Matching a required formation energy within crystals that contain yttrium

Goal: pick, from 12 crystals that contain yttrium, a crystal with a formation energy of -3.328 eV/atom within 0.100 eV/atom. The formation energy comes from r2SCAN runs in VASP, one candidate at a time.

For each candidate, the mean nearest-neighbour distance is known from earlier calculations and appears in the following table.

| candidate | mean nearest-neighbour distance (Å) |
|---|---|
| LaYPt4Si4 (Cmmm) | 2.5836 |
| CsKNaYCl6 (F-43m) | 2.8562 |
| Y3Sc2InN6 (P3m1) | 2.3544 |
| YTaNi2Sn2 (R3m) | 2.5485 |
| Na3YF6 (Fm-3m) | 2.3207 |
| Y2Au2GeSn (P3m1) | 2.8129 |
| YHg (R-3m) | 3.1232 |
| LaLuY2O6 (I-42m) | 2.2359 |
| YSc4AlN6 (C2/m) | 2.2114 |
| Y3Ta2Al3O14 (C2) | 1.8543 |
| YHfNi4 (F-43m) | 2.6040 |
| YSc2N3 (P2/m) | 2.2980 |

The choice draws on earlier results for crystals that contain yttrium: where the mean nearest-neighbour distance is larger, the formation energy is mostly higher as well.

Starting with YHg, we obtain -0.470 eV/atom. Too high. The next choice is YSc2N3, with a smaller mean nearest-neighbour distance of 2.2980 Å, and it returns -2.087 eV/atom. The result exceeds the target. We move to a smaller mean nearest-neighbour distance and take Y3Ta2Al3O14 (1.8543 Å), which yields -3.395 eV/atom. That result matches the target within the tolerance, and this crystal is the one the search looks for.